# Crystals of space group Cm that contain arsenic: screening by density

Which of 13 crystals of space group Cm that contain arsenic has a density of 5.002 g/cm³, within 0.090 g/cm³? To answer this, the density is computed for each candidate in turn, with PBEsol in the unnamed code. The candidates and their known mean atomic mass are listed below.

| candidate | mean atomic mass (u) |
|---|---|
| Al4AsP3 | 34 |
| Ga3InSb2AsP | 84 |
| In3SbAsP | 95 |
| Al2InBi2As | 110 |
| Zn3In3AsP2Te3 | 88 |
| Al2Ga3InAs4P2 | 62 |
| AlIn2BiAs2 | 103 |
| AlGa4SbAsP3 | 60 |
| Al4SbAs2P | 51 |
| Al6SbAs4P | 51 |
| In4SbAs2P | 95 |
| Ga4SbAs2P | 73 |
| Al4SbAs3 | 57 |

Previous results for crystals of space group Cm that contain arsenic show mean atomic mass and density rising together in most cases, those with a higher mean atomic mass having a higher density. This was used to direct the search.

The search begins with Al4SbAs2P, which gives 3.602 g/cm³.

The result lies below the target, so Ga3InSb2AsP, whose mean atomic mass is higher at 84 u, is calculated next. It yields 5.343 g/cm³.

A straight line through the last two results puts the target at a mean atomic mass of about 78 u. Of the remaining candidates, Ga4SbAs2P comes nearest, with 73 u, and gives 5.162 g/cm³.

By a straight line through the last two points, the target corresponds to a mean atomic mass of about 63 u. Al2Ga3InAs4P2, with 62 u, is the closest of the remaining crystals and gives 4.514 g/cm³.

The search ended without a result. On the evidence of the computed values and the rule that guided the selection, the sought crystal would have a mean atomic mass between 62 u and 73 u, but none of the remaining untried candidates falls within that range. The closest value obtained was that of Ga4SbAs2P, at 5.162 g/cm³.